## Finding a crystal with a given elastic constant C11 among crystals of space group R3m

The target is an elastic constant C11 of 114.50 GPa, with a tolerance of 6.00 GPa. There are 8 crystals of space group R3m to choose from. We calculate them one at a time, with r2SCAN+rVV10 in the unnamed code. The next table shows one known value per candidate. It is the volume per atom, taken from earlier calculations.

| candidate | volume per atom (Å³) |
|---|---|
| ZrTiSn2O6 | 13.428 |
| BP | 16.451 |
| GeTe | 27.126 |
| Bi5Sb3 | 33.888 |
| Mo2TeSeS2 | 20.344 |
| Cs2TiBr3Cl3 | 31.348 |
| ReTeS | 20.986 |
| MoSeS | 19.275 |

We can use earlier results for crystals of space group R3m. In these, a larger volume per atom usually comes with a lower elastic constant C11. So the volume per atom helps us choose. Our first choice is Mo2TeSeS2. For it we obtain 192.74 GPa. This result is too high. So we pick a crystal with a larger volume per atom. We choose GeTe, whose volume per atom is 27.126 Å³. It gives 100.81 GPa. The target is higher than this. We move to a crystal with a smaller volume per atom. That is ReTeS, at 20.986 Å³. The result is 115.52 GPa. Here we have found the crystal we were looking for. No more candidates need checking.